Among 10 crystals of space group Cmmm, one with a mean nearest-neighbour distance of 2.27 Å within 0.03 Å is the goal. We compute the mean nearest-neighbour distance candidate by candidate with MACE-MPA-0 in MACE 0.3.16. For every candidate, the mean atomic mass is available beforehand and appears in the table below.

```
candidate,mean atomic mass (u)
Si3PbO8,35.0
HfSiGeSnO8,43.8
CrPbO4,53.9
LaTaO4,64.0
Zr3SiO8,35.8
LuSc2Al3O9,32.7
V2AlB2,30.1
HfTaNb2C4,74.2
FeCo5Pt6,126.7
TaZn2,103.9
```

The choice follows a trend from earlier results for crystals of space group Cmmm: those with a higher mean atomic mass mostly have a larger mean nearest-neighbour distance.

First in line is Zr3SiO8, with a calculated mean nearest-neighbour distance of 1.94 Å.

Since the value is too low, the search moves to LaTaO4, whose mean atomic mass is higher at 64.0 u. Its result is 2.06 Å.

The last two results, joined by a straight line, reach the target at a mean atomic mass of about 113.3 u. Next comes TaZn2, the closest left at 103.9 u, which gives 2.76 Å.

A straight line through the last two results puts the target at a mean atomic mass of about 76.0 u. Of the candidates left, HfTaNb2C4 comes nearest with 74.2 u, and it gives 2.25 Å.

This matches the target of 2.27 Å, and the search stops after four runs.